This entry seeks the biaxial strain in the (11-20) plane at which In7As6P (R3) has a density of 5.280 g/cm³. A deviation of 0.010 g/cm³ is accepted. The runs use PBEsol in the unnamed plane-wave code. The permitted settings are -1.5, 0, +1.5 and +3 %. Runs at other settings are not possible.

Run one is at 0 %. It gives 5.484 g/cm³.
The result up to now is too high. The relevant fact is that stretching a crystal usually lowers its density. This points toward +3 %. At +3 % the value is 5.284 g/cm³.
This value counts as a match for the target of 5.280 g/cm³. The search ends here.